This section asks which of 13 films that contain gallium reaches an ionisation energy of 5.9 eV, to within 0.1 eV. Candidates are calculated one by one with PBE in CP2K 2026.2.

The candidates are listed below together with their band gap. Each value is taken from earlier calculations.

\begin{tabular}{lrrr}
\hline
candidate & crystal structure & film & band gap (eV) \\
\hline
GaInN2(100) & Pmn2\_1 & 10.2 Å & 0.8 \\
Ga5In3As2N10(11-20) & – & 8 Å, As at the surface & 1.2 \\
GaInSbP(11-20) & R3m & 6.4 Å & 0.2 \\
Al3GaIn2N6(10-10) & P31m & 14.8 Å & 1.3 \\
YAl2GaO6(0001) & – & 9 Å, Y at the surface & 1.5 \\
AlGaInP3(010) & Cm & 4.0 Å & 2.1 \\
AlGa2In3N6(10-10) & P31m & 5.1 Å & 0.6 \\
GaAuAsP(11-20) & R3m & 5.8 Å & 0.3 \\
AlGaInAs3(010) & Imm2 & 6.2 Å & 0.3 \\
GaAlAs2(11-20) & R3m & 4.1 Å & 1.8 \\
LiGaTe2(11-20) & R3m & 19.8 Å & 0.2 \\
Ga2Ag2S3O(110) & – & 8 Å, O at the surface & 1.1 \\
GaCuS2(110) & I-42d & 7.6 Å & 1.2 \\
\hline
\end{tabular}

Within films that contain gallium, earlier results show a trend. Those whose band gap is larger mostly have an ionisation energy that is higher. This trend guides which candidate is taken next. The first candidate, GaAuAsP(11-20), gives 5.1 eV. A result that is too low calls for a larger band gap. The candidate GaInN2(100) has 0.8 eV. It yields 5.5 eV. Line through the last two results: band gap ≈ 1.3 eV. Nearest candidate left is Al3GaIn2N6(10-10) at 1.3 eV. It gives 5.2 eV. The result for Al3GaIn2N6(10-10) moved away from the target, against the rule of thumb. The band gap is therefore not all that counts. Since the result is too low, GaAlAs2(11-20) is chosen next for its larger band gap of 1.8 eV. It yields 5.5 eV. Being below the target, this calls for a candidate with a larger band gap. AlGaInP3(010), at 2.1 eV, gives 5.9 eV. The target was 5.9 eV, and this result lies within the tolerance. This crystal is therefore the one that was sought.